For PdPt (R-3m), I searched for the biaxial strain in the (0001) plane that brings the Fermi velocity to 3.576 ×10⁵ m/s ± 0.020 ×10⁵ m/s. All runs used PBEsol in Elk. The available settings are limited to -3, -2, -1 and 0 %, and I have no runs at any other value.

At 0 %, the first result was 3.512 ×10⁵ m/s. I started at the end of the available range and got a value that was too low. That leaves only the settings on one side, and I continued with -1 %, which gave 3.545 ×10⁵ m/s. A straight line through the last two runs reaches the target at about -1.9 %. The nearest available setting is -2 %, which gave 3.621 ×10⁵ m/s. I found no setting that gives 3.576 ×10⁵ m/s within the tolerance. The settings -2 % and -1 % are adjacent, and their results lie on either side of the target without reaching it. Of the two, -1 % comes closest with 3.545 ×10⁵ m/s. Interpolating linearly, the target would be reached at about -1.4 %.